The task is to find the biaxial strain in the (0001) plane at which Cu6Pt (R-3m) has a density of 11.72 g/cm³, within 0.02 g/cm³. The runs use PBEsol in VASP. Runs can be done only at -3, -2, -1 and 0 %.

Run one is made at 0 % and gives 11.29 g/cm³.

Here the value is too low. It is known that stretching a crystal usually lowers its density, so −1 % is chosen next. The run gives 11.43 g/cm³.

From the last two runs, a linear estimate gives about −3.1 %. Of the settings available, −3 % is nearest: 11.72 g/cm³.

This is within the tolerance, so the search ends here.